### The maximum atomic spin moment of VSe (Cmcm) as a function of pressure

Calculations with LDA in CP2K 2026.2 serve to find the pressure that brings the maximum atomic spin moment of VSe (Cmcm) to 2.23 μB, to within 0.01 μB. Before these calculations, the geometries were relaxed with PBEsol. Calculations are available only at 0, 2, 4 and 8 GPa, so the answer must be chosen from these settings.

The first run, at 2 GPa, gives 2.44 μB. The result lies above the target, but one run cannot tell which way the setting should move. A run at 0 GPa gives 2.50 μB. A linear estimate places the target at about 9.0 GPa. At 8 GPa, the nearest available setting, the result is 2.23 μB. This meets the target of 2.23 μB within the tolerance, and no further runs are needed.